# Search over strain along [0001] under uniaxial stress for a wanted volume per atom of InAlN2 (R3m)

Using VASP 6.6.1 with revTPSS, the search determines the strain along [0001] under uniaxial stress at which the volume per atom of InAlN2 (R3m) equals 12.99 Å³, within a tolerance of 0.01 Å³. No runs can be made between the listed settings, which are -1.6, -0.8, 0, +0.8 and +1.6 %.

The search begins at 0 %, where the calculation gives 13.09 Å³. The latest result is too high. The next setting is taken from the side indicated by the fact that stretching a crystal usually gives it more volume, so the search proceeds to -1.6 %, where the value is 12.99 Å³. The value is close enough to the target, and the workflow ends the search at this point.